Control of density in TaNb2VN4 (Pmm2) by pressure

In this example, runs with PET-MAD-S 1.6 in UPET are made at different settings of pressure until the density of TaNb2VN4 (Pmm2) lies within 0.010 g/cm³ of 9.704 g/cm³. Calculations are available only at the following settings: 0, 3, 6 and 9 GPa.

A first calculation at 3 GPa gives 9.608 g/cm³. So far the value is too low. It is known that pressure raises the density. The search therefore moves to 9 GPa, with the result 9.804 g/cm³. A linear estimate gives about 5.9 GPa. The next run uses the nearest available setting, 6 GPa, and yields 9.705 g/cm³. The result lies within the tolerance of the target value, and the search stops after three runs.